Adjusting the biaxial strain in the (0001) plane to bring Sc2Al3In2N7 (R3m) to a target mean nearest-neighbour distance

At what biaxial strain in the (0001) plane does the mean nearest-neighbour distance of Sc2Al3In2N7 (R3m) reach 2.1313 Å, within 0.0020 Å? To be settled by r2SCAN calculations in VASP. We are restricted to -3, -2, -1 and 0 %. Any other setting cannot be run.

At 0 % the result is 2.1558 Å. The result is too high, and stretching a crystal usually moves its atoms apart. Moved to −1 % accordingly, which gives 2.1436 Å. The last two runs, joined by a straight line, meet the target at roughly −2.0 %. Using −2 %, the nearest available, gives 2.1315 Å. That meets the target of 2.1313 Å within tolerance. No further runs needed.